The task is to find, among 11 films with (100) faces that contain nitrogen, a crystal with an ionisation energy of 3.846 eV, to within 0.100 eV, calculating one candidate at a time with PBEsol in Quantum ESPRESSO. From earlier calculations we already know the mean nearest-neighbour distance of each candidate, which is listed here:

```
candidate       crystal structure    film  mean nearest-neighbour distance (Å)
YSc2InN4(100)               I-4m2   4.6 Å                                 2.17
AlGa2As2N(100)               Imm2   3.7 Å                                 2.13
Sc3Al2N5(100)                C2/m  17.6 Å                                 2.05
Ga2InN3(100)               Cmc2_1   9.9 Å                                 1.93
MgSiN2(100)                Pna2_1  10.6 Å                                 1.78
Si2GeN4(100)               P2_1/m  13.5 Å                                 1.74
MgGeN2(100)                Pna2_1   8.2 Å                                 1.85
Sr2CN2Cl2(100)               C2/m  14.3 Å                                 2.06
AlGaInN3(100)                C2/m  15.0 Å                                 2.04
Al2B3N5(100)                   C2   9.4 Å                                 1.57
Al4N3F3(100)                   C2  12.2 Å                                 1.86
```

For films with (100) faces that contain nitrogen, earlier results show that the mean nearest-neighbour distance and the ionisation energy mostly move in opposite directions, with a larger mean nearest-neighbour distance going along with a lower ionisation energy, and that guides the search.

The first candidate is Ga2InN3(100), with an ionisation energy of 6.121 eV. We're above the target, so we pick YSc2InN4(100), whose mean nearest-neighbour distance of 2.17 Å is larger. That gives 3.616 eV. Following a straight line through the last two results lands at a mean nearest-neighbour distance near 2.15 Å. AlGa2As2N(100), at 2.13 Å, is the nearest remaining match, and it gives 4.823 eV. So here is where the search ends up. Going by the results so far and the rule we used to steer it, the crystal we want should have its mean nearest-neighbour distance somewhere between 2.13 Å and 2.17 Å, but none of the untried candidates falls in that window. After three runs, the closest we got was the value of YSc2InN4(100), at 3.616 eV.